The aim of this experiment is to find the share of Ga replaced by Al at which GaInSb2 (P3m1) has a longitudinal speed of sound of 3.992 km/s, with a tolerance of 0.010 km/s. The runs use PBEsol in VASP. Within this protocol, a run can be made at each of 0, 33.3, 66.7 and 100 %, and at no setting outside this list.

A first calculation at 33.3 % returns 3.787 km/s. Since the result is too low and the direction of change is not yet known, a second setting, 66.7 %, is tested. It gives 3.865 km/s.

The last step was not yet far enough. The next setting, 100 %, lies beyond it and gives 3.991 km/s. The deviation from the target is now within the tolerance. The search therefore ends after three runs.

To close the protocol, the runs are listed below in the same order in which they were made.

```
share replaced (%)  longitudinal speed of sound (km/s)
33.3                                             3.787
66.7                                             3.865
100                                              3.991
```